## The transverse speed of sound of crystals of three elements: a screening for a specified value

The question is which of 12 crystals of three elements has a transverse speed of sound of 5.86 km/s, within 0.10 km/s. The transverse speed of sound is calculated for one candidate at a time with r2SCAN in VASP 6.6.1. The following table lists the candidates with their previously known mean atomic mass.

```
candidate              mean atomic mass (u)
K4ICl3 (Pm-3m)                         48.7
LaPtSb (half-Heusler)                 151.9
NbMoN2 (P-6m2)                         54.2
Hf2SN2 (P-3m1)                         83.4
Ga6As5N (P31m)                         67.2
ZrCrN2 (P4/mmm)                        42.8
YBiO3 (P3m1)                           69.2
Si3SnO8 (Cmmm)                         27.6
VInO4 (Cmcm)                           38.3
HfTiC2 (P4/mmm)                        62.6
CdSnAs2 (R-3m)                         95.2
KSnAs (P6_3mc)                         77.6
```

Earlier results show a trend for crystals of three elements: those with a higher mean atomic mass mostly have a lower transverse speed of sound. Candidates are chosen with this in mind.

The first calculation concerns Ga6As5N. Its transverse speed of sound comes out at 3.10 km/s. To bring the result up, a candidate with a lower mean atomic mass is needed. The next calculation is for Si3SnO8, with a mean atomic mass of 27.6 u, and gives 5.81 km/s. This lies within the tolerance, and the crystal is accordingly the one being looked for.